PBEsol+D3(BJ) calculations in GPAW 26.7.0 are used to find, among 11 crystals that contain potassium, one with a band gap of 2.467 eV. A result within 0.080 eV counts as a match. Candidates are calculated one by one. Structures were relaxed beforehand with PBEsol. The mean atomic mass is available for all candidates before the search. The list follows.

```
candidate         structure  mean atomic mass (u)
KNO3                    R3m                 20.22
KCdF3      cubic perovskite                 41.70
KHgO                   C2/m                 85.23
KInSe2                 R-3m                 77.97
KLiZnS2               I-4m2                 35.11
KClO3                P2_1/m                 24.51
K4SeS                  R-3m                 44.57
KSb2            cubic Laves                 94.21
KLaZnH6                P3m1                 27.72
KBiS2                  R-3m                 78.05
KHgS                   C2/m                 90.58
```

Within crystals that contain potassium, the band gap is mostly smaller where the mean atomic mass is higher. Earlier results show this trend. It guides which candidate comes next.

The first run is for KClO3. Its band gap is 5.397 eV. The result is above the target. The next candidate should have a higher mean atomic mass. KBiS2, at 78.05 u, gives 1.371 eV. Too low. K4SeS is chosen next for its lower mean atomic mass of 44.57 u. The result is 2.161 eV. A linear estimate from the last two results gives a mean atomic mass of about 31.60 u. The closest remaining candidate is KLiZnS2, at 35.11 u. The result is 2.500 eV. That is close enough to 2.467 eV. This crystal is the one looked for.